The task is to find, among 10 crystals of space group P-4m2, a crystal with a net spin moment per atom of 0.64 μB, within 0.04 μB. Candidates are calculated one at a time with LDA in VASP 6.6.1. The calculations used structures previously relaxed with PBEsol.

The density of states near the Fermi level of each candidate is known from earlier calculations and is listed below.

```
candidate    DOS within 0.2 eV of the Fermi level (states/eV per atom)
RbAlCuN2                                                         0.682
La3Mn3Al2C2                                                      0.846
RbVCuN2                                                          0.501
Co2CuAg3Sn2                                                      0.742
CsVCuN2                                                          0.472
Fe3Co2Pt3                                                        1.138
Cr3Fe3Ni2C2                                                      1.277
MnCoPd3Pt3                                                       1.377
Fe3Co3Pb2C2                                                      0.908
V3Fe3Co2                                                         1.181
```

Earlier results for crystals of space group P-4m2 show that a higher density of states near the Fermi level mostly comes with a larger net spin moment per atom. This trend guides the choice of candidates. The calculation for Fe3Co2Pt3, chosen first, gives a net spin moment per atom of 1.51 μB. Too high. Moving to a lower density of states near the Fermi level, the next candidate is RbAlCuN2 (0.682 states/eV per atom), with a result of 0.04 μB. Drawing a straight line through the two latest results gives a density of states near the Fermi level of roughly 0.868 states/eV per atom. Among the candidates left, La3Mn3Al2C2 (0.846 states/eV per atom) is closest and gives 0.64 μB. This crystal therefore meets the criterion, and the search stops after three runs.